## ZnCdSeS (Pmm2): the strain along [001] under uniaxial stress that gives a chosen transverse strain

The question here is the strain along [001] under uniaxial stress at which the transverse strain of ZnCdSeS (Pmm2) comes to -0.493 %, within 0.060 %. It is answered by calculations with PBE in CP2K. Calculations can be done at -1.6, -0.8, +0.8 and +1.6 % and at no other setting.

The search begins at +1.6 %, with a result of -0.626 %. It is known that a crystal that is stretched in one direction usually shrinks across it. With the current value too low, the search continues at +0.8 %, which yields -0.316 %. The search ends without a setting within the tolerance. Between +0.8 % and +1.6 %, which are adjacent, the result crosses -0.493 %, and +1.6 % comes closest with -0.626 %. Interpolating linearly between them gives roughly +1.26 %.